The task is to find a crystal with an effective electron mass of 0.231 mₑ, within 0.010 mₑ. There are 11 crystals of three elements to choose from. We calculate them one by one with r2SCAN+D3(BJ) in GPAW. We did not relax the structures again. They had been relaxed with PBEsol before.

Below is the minimum direct gap of each candidate, as found in earlier calculations.

```
candidate  structure  minimum direct gap (eV)
Li2TeO4         Cmcm                    2.728
Al6PN5            Cm                    1.187
AlIn3O6           Cm                    1.893
In3AsP2         Imm2                    0.728
ZnGeO3           R3c                    2.225
AlGa3O6           Cm                    3.478
CuBiTe2         Pnma                    0.759
ZnHgS2          P3m1                    0.931
Na2GeO3       Cmc2_1                    3.979
Al3AsP2         P3m1                    2.905
InAlN2        Pmc2_1                    1.798
```

We choose the next candidate with a rule from earlier results. For crystals of three elements, the effective electron mass is mostly larger when the minimum direct gap is larger.

The first candidate is Na2GeO3. Its effective electron mass comes out as 0.433 mₑ.

Too high. We need a smaller minimum direct gap, so we take ZnGeO3 (2.225 eV). It gives 0.247 mₑ.

Linear estimate puts the minimum direct gap at about 2.074 eV, so AlIn3O6 (1.893 eV) is next. It gives 0.227 mₑ.

The result is close enough to 0.231 mₑ, and the search stops here.